We want to find the number of layers at which GeSe (Pnma) has an ionisation energy of 4.61 eV, with a tolerance of 0.01 eV. To do this, we run r2SCAN calculations in GPAW at several settings. Keep in mind that a different method, rev-vdW-DF2, was used to relax the crystal structures before these calculations were done. Keep in mind that the search is limited to the settings 1, 2, 3 and 4 layers, because runs can only be carried out at these.

The first run, at 3 layers, gives 4.72 eV. This is too high, and a single run does not tell us which way to go. So we make a second run, at 1 layer, which gives 4.61 eV. This meets the target within the tolerance, and the search stops here. All together, two runs were made.